# Search for the strain along [100] under uniaxial stress that gives Ga2In2SbP3 (Amm2) a target volume per atom

At which strain along [100] under uniaxial stress does the volume per atom of Ga2In2SbP3 (Amm2) come to 25.52 Å³, within 0.02 Å³? Calculations with PBE, run in VASP, are used to answer this. Calculations are possible at -2.4, -1.6, -0.8 and 0 % and at no other setting.

At 0 %, the first result is 25.84 Å³. The value so far is too high. Since stretching a crystal usually gives it more volume, -1.6 % was run next. It gave 25.62 Å³. The last two runs, joined by a straight line, point to about -2.33 %. At -2.4 %, the nearest available, 25.51 Å³ is obtained. This is within the tolerance of the target, and the search ends.

The table below lists the runs described above, in the sequence in which they were performed.

| strain (%) | volume per atom (Å³) |
|---|---|
| 0 | 25.84 |
| -1.6 | 25.62 |
| -2.4 | 25.51 |